**Screening crystals that contain tin by minimum direct gap**

This exercise looks for a minimum direct gap of 0.428 eV, within 0.090 eV, among 13 crystals that contain tin. Candidates are run one after the other with rev-vdW-DF2 in Quantum ESPRESSO.

The following table gives the formation energy of the candidates, taken from earlier calculations.

```
candidate   structure  formation energy (eV/atom)
SnPbI2Br2          Pm                      -0.963
GeSn2Se6        P-31m                      -0.250
SnPbCl4          C2/m                      -1.207
HfSnS4          P-3m1                      -1.124
SnPS3             R-3                      -0.426
SrSnBr4        P4/nmm                      -1.582
SnPb4TeSe4        R3m                      -0.517
ZrSn3S8          C2/m                      -0.774
SnAsSe3           R-3                      -0.131
GeSnPb2S4          Pm                      -0.552
Ca3SnI8          P3m1                      -1.695
Sn4AsClF4          Cm                      -1.466
SnCl2            Pnma                      -1.198
```

Earlier results for crystals that contain tin show that those with a higher formation energy mostly have a smaller minimum direct gap. This guides the choice of the next candidate. We start with Ca3SnI8 and obtain a minimum direct gap of 2.200 eV. The result exceeds the target. We pick a crystal with a higher formation energy, ZrSn3S8 at -0.774 eV/atom, and obtain 0.710 eV. The last two results, joined by a straight line, point to a formation energy near -0.600 eV/atom. Running GeSnPb2S4, whose formation energy of -0.552 eV/atom is the nearest among those left, gives 1.042 eV. Against expectation, GeSnPb2S4 moved the result away from the target. The formation energy alone does not decide, and the search continues. Since the value is above the target, the next choice is GeSn2Se6, whose formation energy is higher at -0.250 eV/atom. The result is 0.487 eV. The search ends with this crystal, which meets the target after four runs.